### Finding the wanted density of states near the Fermi level among crystals that contain niobium

You want to know which of 11 crystals that contain niobium comes to a density of states near the Fermi level of 0.64 states/eV per atom, give or take 0.03 states/eV per atom. I work through them one at a time with PBE in GPAW. The table below lists the mean nearest-neighbour distance of each candidate from earlier calculations.

| candidate | mean nearest-neighbour distance (Å) |
|---|---|
| Sr2NbBiO6 (P4/mmm) | 2.239 |
| TiNbAl2 (P4/mmm) | 2.835 |
| NbAl2 (P6/mmm) | 2.667 |
| TiNbAlC (P-3m1) | 2.332 |
| NbW2Si5Ge (Cm) | 2.646 |
| TiNb3Ru4 (Cmmm) | 2.681 |
| TaNb2P3 (P-3m1) | 2.532 |
| NbCoRuMo (Pmmm) | 2.702 |
| ScNbH2 (Pmmm) | 1.945 |
| NbW3C4 (P4/mmm) | 2.187 |
| NbNiSi (half-Heusler) | 2.454 |

Earlier results for crystals that contain niobium show that those with a larger mean nearest-neighbour distance mostly have a higher density of states near the Fermi level, and I use that to guide the choice. I start with ScNbH2, which gives 0.46 states/eV per atom. Since the result lies below the target, I pick Sr2NbBiO6, whose mean nearest-neighbour distance is larger at 2.239 Å. It gives 0.13 states/eV per atom. With Sr2NbBiO6, the result gets worse instead of better, so the mean nearest-neighbour distance does not settle everything. Since the result lies below the target, I pick NbAl2, whose mean nearest-neighbour distance is larger at 2.667 Å. It gives 0.63 states/eV per atom. That is within the tolerance, so this is the crystal the search was for.